# Screening crystals that contain sulfur by maximum zone-centre phonon frequency without LO shift

PET-OMat-S calculations in UPET, one candidate at a time, are used to find which of 12 crystals that contain sulfur has a maximum zone-centre phonon frequency without LO shift of 282 cm⁻¹ to within 7 cm⁻¹. Known mean nearest-neighbour distances of the candidates, from earlier calculations:

| candidate | structure | mean nearest-neighbour distance (Å) |
|---|---|---|
| MgCdSnS3 | P3m1 | 2.7313 |
| CaCu2SnSe3S | Cm | 2.4454 |
| Mg5Zn3SeS7 | P3m1 | 2.4246 |
| Cd2TeS | R3m | 2.6469 |
| ZnPb2Te2S | P3m1 | 2.7967 |
| Mn2TeS | Cm | 2.5151 |
| Au2SnS3 | Cc | 2.3517 |
| Mg4TeSe2S | Pm | 2.5578 |
| Ge5Se4S | R-3m | 2.8016 |
| In2TeS | Ima2 | 2.8251 |
| CuHgTeS | R3m | 2.4483 |
| Na6HS2Cl | C2 | 2.4899 |

Among crystals that contain sulfur, a larger mean nearest-neighbour distance has mostly gone with a lower maximum zone-centre phonon frequency without LO shift in earlier results. The search uses this to pick candidates.

Run 1, CaCu2SnSe3S: 307 cm⁻¹.

To bring the value down, Na6HS2Cl is chosen for its larger mean nearest-neighbour distance (2.4899 Å). Result: 844 cm⁻¹.

Na6HS2Cl does not follow the trend in mean nearest-neighbour distance and moves away from the target. Proceeding with the remaining candidates. To bring the value down, In2TeS is chosen for its larger mean nearest-neighbour distance (2.8251 Å). Result: 283 cm⁻¹.

This crystal meets the target within the tolerance. The search stops here.